The goal is a formation energy of -1.054 eV/atom, within 0.050 eV/atom, among 13 crystals that contain indium. We calculate candidates one by one with PBE in VASP.

Earlier calculations give the volume per atom for every candidate, as the following table shows.

```
candidate            volume per atom (Å³)
ScAl2InN4 (P1)                       12.7
La5In2Ni2Ag2 (Pbam)                  26.0
InAlN2 (P4/mmm)                      11.0
Ga3In3Sb5P (Cm)                      31.4
AlIn2B5N8 (P3m1)                      8.7
In2SbAs (Pmn2_1)                     33.0
Al2Ga5InAs8 (Cm)                     24.4
Sc3AlInN5 (R3m)                      11.2
In2BSb2As (P3m1)                     28.0
Sc3Al4InN8 (R-3m)                    10.2
Ga2InAu3Sb2 (Pmm2)                   24.8
Sc2Al3GaIn2O12 (R3)                  10.6
AlGa2In2SbAs4 (Cm)                   27.1
```

For crystals that contain indium, earlier results link a larger volume per atom to a higher formation energy in most cases, and we pick candidates accordingly.

For Sc3AlInN5, the first candidate, we get -1.251 eV/atom. Since the value is too low, we try ScAl2InN4, which has a larger volume per atom (12.7 Å³). It gives -1.033 eV/atom. That makes this crystal the one we want, and we stop here.